Looking through crystals that contain niobium for a given formation energy

Here 10 crystals that contain niobium are checked one at a time for a formation energy of −0.5992 eV/atom, to within 0.1000 eV/atom, using r2SCAN in VASP 6.6.1. For reference, the table below gives the mean nearest-neighbour distance of the candidates, taken from earlier calculations.

```
candidate	mean nearest-neighbour distance (Å)
Nb2W3 (I4/mmm)	2.771
Ca2YNbO6 (Cc)	2.067
RbNb2O5 (Cmmm)	2.108
Li2TaNbO6 (Pmm2)	1.884
TaNb2P3 (I4/mmm)	2.494
NaNb2BiO6 (Fm-3m)	2.169
KLiTaNbO6 (R3)	1.998
Nb2RuN3 (P-3m1)	2.168
NbWSi2Ge2 (Amm2)	2.668
CsKNb2O6 (P4/mmm)	2.195
```

We can use a trend seen before in crystals that contain niobium: a larger mean nearest-neighbour distance mostly comes with a higher formation energy. It points to the next candidate.

The search opens with CsKNb2O6, whose formation energy is −2.6618 eV/atom.

Since the result is too low, we turn to NbWSi2Ge2, which has a larger mean nearest-neighbour distance (2.668 Å). It gives −0.1976 eV/atom.

By a linear estimate, the target needs a mean nearest-neighbour distance of about 2.591 Å. Among the remaining crystals, TaNb2P3 is closest at 2.494 Å. Its result is −0.6317 eV/atom.

This is the crystal we were looking for, so the search stops here.